# A target band gap among crystals that contain cadmium

The question is which of 15 crystals that contain cadmium has a band gap of 2.26 eV, to within 0.10 eV. Candidates are calculated one after the other with PBE0@PBE in GPAW 26.7.0. The atomic positions and cell shapes had been optimised with PBEsol in advance. The mean atomic mass of each candidate needs no new calculation. It is given in the table below.

```
candidate         mean atomic mass (u)
In2CdSe4 (Aem2)                     94
ZnCd2S3 (P3m1)                      64
MgCdSn2O4 (Pm)                      55
Cd8TeSe4S3 (R3m)                    90
Mg3Cd3Se2S4 (Cm)                    58
Cd2P3Cl (C2/c)                      59
CdPtF6 (R-3m)                       53
MgZn2CdTe4 (Cm)                     97
ZnCd3S4 (Cm)                        66
Mg3CdSeS3 (P3m1)                    45
Mg2ZnCdO4 (P3m1)                    36
Mg3CdSe4 (P-43m)                    63
ZnCd5S6 (R3)                        68
ZnCdSe2 (R3m)                       84
CdSeO4 (Pmn2_1)                     43
```

For crystals that contain cadmium, the band gap has mostly decreased as the mean atomic mass increased in earlier results. The choice of the next candidate follows this pattern.

1. Cd8TeSe4S3 is calculated first. The result is 2.02 eV.
2. The result is below the target. Moving to a lower mean atomic mass leads to ZnCd5S6, whose mean atomic mass is 68 u. The calculation gives 2.96 eV.
3. A linear estimate based on the two most recent results suggests a mean atomic mass of about 84 u. The nearest remaining crystal is ZnCdSe2, whose mean atomic mass is 84 u. It gives 2.29 eV.

With 2.29 eV, ZnCdSe2 meets the target. The search ended after three runs.